For SiO2 (rutile), the strain along [110] under uniaxial stress is varied until the calculated minimum direct gap equals 7.058 eV within 0.020 eV. All runs use HSE06@PBE in GPAW. Before these calculations, the structures had been relaxed with PBE. Calculations are available only at the settings -1.2, 0, +1.2 and +2.4 %.

At 0 %, the first calculation yields 7.158 eV.

The first result exceeds the target. To learn which way the value changes, a second run is made at +2.4 %, and it yields 6.935 eV.

The last two results, joined by a straight line, point to about +1.1 %. Since the nearest available setting is +1.2 %, the next run is made there. It gives 7.046 eV.

This is close enough to the target of 7.058 eV, and the search stops.